We search for the biaxial strain in the (001) plane that brings the mean nearest-neighbour distance of MgSn5O6 (P4mm) to 2.1873 Å, allowing 0.0010 Å, using rev-vdW-DF2 in VASP. We can run the calculation at 0, +0.75, +1.5 and +2.25 %, but not at any other setting.

At 0 %, the first result is 2.1785 Å.

So far the result is too low. It is known that stretching a crystal usually moves its atoms apart. This points to +1.5 % as the next setting, which yields 2.1952 Å.

A straight line through the last two runs reaches the target at about +0.79 %. The nearest available setting is +0.75 %, which gives 2.1868 Å.

The result is close enough to 2.1873 Å, and no further runs are needed.